Which thickness of a film with (110) faces brings the surface energy of Al2CoIr (Heusler) to 2.141 J/m² within 0.004 J/m²? r2SCAN runs in the unnamed code decide it. Only 4.1, 8.3, 12.4 and 16.5 Å are available as settings.

First run at 4.1 Å: 2.413 J/m². Value too high at the extreme setting of the first run. That leaves settings on one side only. Next: 12.4 Å, giving 2.152 J/m².

The step went the right way but not far enough. 16.5 Å gives 2.142 J/m². This is within tolerance, and the search ends after three runs.